# Searching crystals of four elements for a wanted effective electron mass

The goal is an effective electron mass of 0.25 mₑ, within 0.01 mₑ. The candidates are 12 crystals of four elements. We compute them one by one using PBE+D3 in SIESTA 5.4.2. The geometries were fixed in advance. They had been relaxed with PBE. From earlier calculations, we already know the band gap of each candidate. Here they are.

| candidate | band gap (eV) |
|---|---|
| Li8SiGeO8 (Amm2) | 4.445 |
| AlGaIn2O6 (R3) | 1.895 |
| Mg2SiSnN4 (I-4) | 2.135 |
| KLaSn2O6 (P4/mmm) | 0.928 |
| AlInCdO4 (R3m) | 0.885 |
| MgZn2CdO4 (R3m) | 0.557 |
| AlCuNCl (P3m1) | 2.032 |
| AlGa2In2N5 (C222_1) | 0.775 |
| ZnCdHgS3 (Cm) | 0.800 |
| MgZn2CdTe4 (Pm) | 1.278 |
| LiLaSn2O6 (P4/mmm) | 1.193 |
| Mg3Zn3Cd2O8 (P3m1) | 0.716 |

We can lean on earlier results for crystals of four elements. In those, the effective electron mass is mostly larger where the band gap is larger. So we pick candidates with that in mind.

We start with AlInCdO4. The result is 0.21 mₑ. The value is below the target. Next comes a crystal with a larger band gap: LiLaSn2O6, at 1.193 eV. Its result is 0.19 mₑ. That is a step back. LiLaSn2O6 moved away from the target, against the trend. So the band gap alone does not decide it. We fell short. So we pick AlGaIn2O6, which has a larger band gap of 1.895 eV. The result is 0.21 mₑ. Below target. We go to Mg2SiSnN4, with its larger band gap of 2.135 eV, and get 0.25 mₑ. That is close enough to the target. This crystal is the one, and it took four runs to find.